We want to find the strain along [111] under uniaxial stress that brings the density of BeSe (zinc blende) to 4.39 g/cm³, within 0.01 g/cm³. The density is calculated with PET-MAD-S 1.6+D3(BJ), using UPET. Only the settings -3.6, -2.4, -1.2 and 0 % can be used for the calculations.

Starting at 0 %, the calculation gives 4.32 g/cm³.

With the result too low, the choice of the next setting follows from the fact that stretching a crystal usually lowers its density. Running −2.4 % gives 4.39 g/cm³.

This meets the tolerance, and no further runs are needed.